Among 13 point defects in crystals that contain tantalum, we look for one whose change in volume per atom is -1.29 %, allowing 0.10 %. Each candidate's change in volume per atom is calculated in turn using PBE+D3(BJ) in VASP.

The following table gives the distance to the site's neighbours of every candidate, as found in earlier calculations.

| candidate | crystal structure | defect | mean distance to neighbours (Å) |
|---|---|---|---|
| TaSn2Se6 | P-3m1 | Sb-doped, cell of 36 atoms | 2.739 |
| TaMoSe3S | P3m1 | As-doped, cell of 24 atoms | 2.568 |
| TaW2MoS8 | P-6m2 | N-doped, cell of 36 atoms | 2.023 |
| TaMoSe4 | P-6m2 | Bi-doped, cell of 24 atoms | 2.877 |
| TaVSe4 | P-6m2 | 25% Sb, −0.8% biaxial strain in the (0001) plane | 2.834 |
| TaMoTe2Se2 | Cm | Bi-doped, cell of 24 atoms | 2.895 |
| ZrTaSe4 | C2/c | 16.7% Al | 2.554 |
| TaW2MoSe8 | Pmm2 | P-doped, cell of 24 atoms | 2.416 |
| HfTaW2Se8 | P-6m2 | 12.5% P | 2.641 |
| Hf3Ta2Se4S6 | P3m1 | Bi-doped, cell of 45 atoms | 3.045 |
| TaNbTe2Se2 | P-6m2 | Ga-doped, cell of 24 atoms | 2.681 |
| TaWSe2S2 | P-6m2 | 25% As | 2.789 |
| TaMo3Se3S5 | Pm | 20% Cl | 2.488 |

To decide which candidate to try, we rely on earlier results for point defects in crystals that contain tantalum, in which those with a larger distance to the site's neighbours mostly also have a larger change in volume per atom.

The first candidate is Sb-doped TaSn2Se6, whose change in volume per atom comes out at 0.24 %.

That is too high, so the next candidate should have a smaller distance to the site's neighbours: TaMo3Se3S5 with 20% Cl, with 2.488 Å, which gives 0.37 %.

Contrary to the rule of thumb, TaMo3Se3S5 with 20% Cl takes us further from the target. The distance to the site's neighbours evidently does not decide everything, and we go on from here. Since the result is above the target, we turn to a crystal with a smaller distance to the site's neighbours, namely P-doped TaW2MoSe8 (2.416 Å). It gives -1.26 %.

This is the crystal we were looking for, so the search ends here after three runs.